Finding the share of Ca replaced by Mg at which CaF2 (fluorite) reaches a wanted density

Using VASP with PW91, we search for the share of Ca replaced by Mg at which the density of CaF2 (fluorite) equals 3.357 g/cm³, allowing 0.010 g/cm³. Runs can be performed at 0, 25, 50, 75 and 100 %, but not at any intermediate setting.

A first run at 25 % gives 3.178 g/cm³.

The value is below the target. A second run at 0 % is needed to find the direction, and gives 3.134 g/cm³.

Wrong direction. A run at 50 %, on the opposite side, gives 3.228 g/cm³.

Not far enough yet. Continuing to 75 % gives 3.284 g/cm³.

The last step went the right way but not far enough, so we go on to 100 %, which gives 3.359 g/cm³.

That result meets the target of 3.357 g/cm³ within the tolerance, and we stop after five runs.

Interpolated between the runs, 3.357 g/cm³ is reached at roughly 99.3 %.